Here we look for a crystal with an effective electron mass of 0.51 mₑ, within 0.03 mₑ, among 13 crystals of space group P-3m1. One candidate at a time is calculated with PBE using Quantum ESPRESSO. Earlier calculations give the band gap of each candidate, listed in the table below.

```
candidate,band gap (eV)
Rb2ZrWCl6,0.40
SrMg2As2,1.35
CsLi3O2,2.07
Na2ZrWCl6,0.37
YScIn2O6,2.02
Y2SO2,3.01
KLiCu2Te2,0.73
AlGaAg2O4,1.00
K2ZrWCl6,0.41
SrMg2Bi2,0.41
ScGa3Cu4O8,0.80
CaMg2Bi2,0.43
ScAl3O6,4.15
```

For crystals of space group P-3m1, earlier results show a common pattern: when the band gap is larger, the effective electron mass is mostly larger as well. Let's use that to pick candidates. Starting with KLiCu2Te2, the calculation yields 0.15 mₑ. Because the result is too low, we choose SrMg2As2, whose band gap of 1.35 eV is larger. Its result is 0.36 mₑ. Next, we draw a straight line through the last two results. It meets the target near a band gap of 1.79 eV, so we take YScIn2O6, the closest remaining candidate at 2.02 eV, and get 0.33 mₑ. Here YScIn2O6 breaks the rule of thumb, since its result lies further from the target. This shows that band gap is not everything, so we keep searching. Because the result is too low, we choose Y2SO2, whose band gap of 3.01 eV is larger. Its result is 0.68 mₑ. Because the result is too high, we choose CsLi3O2, whose band gap of 2.07 eV is smaller. Its result is 0.49 mₑ. This is the crystal we were looking for, so the search is finished.